### Search for the strain along [001] under uniaxial stress at which Ta3NbO10 (Pmm2) reaches a given mean nearest-neighbour distance

The search looks for the strain along [001] under uniaxial stress that brings the mean nearest-neighbour distance of Ta3NbO10 (Pmm2) to 1.9279 Å within 0.0006 Å, using PBE calculations in VASP 6.6.1. The available settings are 0, +1.5, +3 and +4.5 %. Runs at other settings are not possible.

Run 1 at 0 %: 1.9396 Å. The first run used an end of the available range and gave a value above the target. Only settings on one side remain, so +1.5 % is run next. It gives 1.9379 Å. Since the last step fell short, the next run goes on to +3 % and gives 1.9341 Å. From a straight line through the last two results, the target lies near +5.4 %. At +4.5 %, the closest available setting, the result is 1.9281 Å. That is close enough to 1.9279 Å, and no further runs are made.